# Finding the strain along [010] under uniaxial stress that gives Mg3Zn2CdO6 (Cm) the wanted transverse strain

For Mg3Zn2CdO6 (Cm), we want the strain along [010] under uniaxial stress at which its transverse strain equals -0.568 % within 0.100 %. Runs with MACE-MPA-0 in MACE settle this. The settings available for the runs were -3, -1.5, +1.5 and +3 %, and no others.

Starting with -1.5 %, we get 0.497 %. The value so far is too high. Since a crystal that is stretched in one direction usually shrinks across it, the next setting should lie on the side that corrects this, so we try +3 %, which gives -1.038 %.

The straight line through the last two points meets the target at roughly +1.6 %. At +1.5 %, the closest available setting, the result is -0.511 %. With this result inside the tolerance, we can stop the search.